We search for the biaxial strain in the (0001) plane that brings the product of resistivity and mean free path of NiAs (NiAs type) to 7.969 ×10⁻¹⁶ Ω m² ± 0.010 ×10⁻¹⁶ Ω m². All runs use PBEsol in the unnamed code. The choice of setting is limited to -2, -1, 0, +1 and +2 %.

The first run, at -1 %, gives 8.062 ×10⁻¹⁶ Ω m². Too high. A second run at +1 % is needed to see the trend. It gives 7.968 ×10⁻¹⁶ Ω m². The value 7.968 ×10⁻¹⁶ Ω m² at +1 % meets the target of 7.969 ×10⁻¹⁶ Ω m². This took two runs.